mBEEF calculations in VASP 6.6.1, one candidate at a time, seek a minimum direct gap of 2.148 eV (within 0.100 eV) among 9 crystals that contain germanium.

Earlier calculations provide the volume per atom of every candidate, listed below.

```
candidate	structure	volume per atom (Å³)
BeAg2GeS4	I-4	19.88
GeTe	R3m	26.76
Be2GeSnAs4	I-4	20.95
Ca2GeO4	I4/mmm	11.84
SiGeO4	I-4	15.44
TiGeO4	I-4m2	10.96
GeO2	P3_121	14.09
SiGe3	P-4m2	21.80
Si7Ge	R3m	20.18
```

In earlier results for crystals that contain germanium, the minimum direct gap is mostly smaller where the volume per atom is larger. Candidates are chosen accordingly.

Si7Ge comes first and gives 1.853 eV. To bring the value up, BeAg2GeS4 with a smaller volume per atom (19.88 Å³) is calculated next: 2.107 eV. The value falls inside the tolerance, so the search stops with this crystal.